## Dependence of the Grüneisen parameter of NaBr (rock salt) on the pressure

The question here is which pressure gives NaBr (rock salt) a Grüneisen parameter of 1.344, within 0.020. It is answered by a series of PET-OMAD-S calculations in UPET. Calculations are available only at the settings 0, 2, 4 and 6 GPa.

The first run, at 0 GPa, gives 1.665. First run: extreme setting, value too high. Only the settings on one side remain, so 4 GPa comes next. Result: 1.519. Since the previous step was in the right direction but too short, the search goes further, to 6 GPa, where the result is 1.346. This meets the target of 1.344 within the tolerance, and the search concludes after three runs.